**Screening crystals of four elements for a target transverse speed of sound**

Out of 10 crystals of four elements, the goal is one with a transverse speed of sound of 1.320 km/s, within 0.080 km/s. Candidates are calculated one after another with PET-OMat-S in UPET.

The volume per atom of every candidate is available from previous calculations, listed below.

| candidate | structure | volume per atom (Å³) |
|---|---|---|
| Ta6ZnBeGa2 | Amm2 | 16.137 |
| VWSi3Ge | P4mm | 13.728 |
| NaVZnO4 | Cmcm | 12.646 |
| ZrTiCr2N4 | P4/mmm | 10.134 |
| Ge4Te2SeS | P2/m | 24.246 |
| Hf2Nb2AlN5 | I4/mmm | 10.907 |
| GdYPt2Sn2 | R3m | 24.863 |
| La2AlCoO6 | P4/mmm | 11.093 |
| ZrHf2Ge2O10 | R3m | 10.383 |
| Zr2Hf2NbN5 | R-3m | 11.732 |

For crystals of four elements, previous results suggest that the volume per atom and the transverse speed of sound tend to move in opposite directions. So a candidate with a larger volume per atom is likely to have a lower transverse speed of sound.

For ZrHf2Ge2O10, the first one tried, the transverse speed of sound is 2.954 km/s. That is too high, so the next candidate should have a larger volume per atom: Ta6ZnBeGa2, with 16.137 Å³. It gives 2.624 km/s. To bring the value down, the next candidate needs a larger volume per atom. That is Ge4Te2SeS, with 24.246 Å³, which gives 2.333 km/s. Too high. A larger volume per atom should help, so GdYPt2Sn2 is next, with a volume per atom of 24.863 Å³, and it gives 1.348 km/s. So this crystal is the one, found after four runs.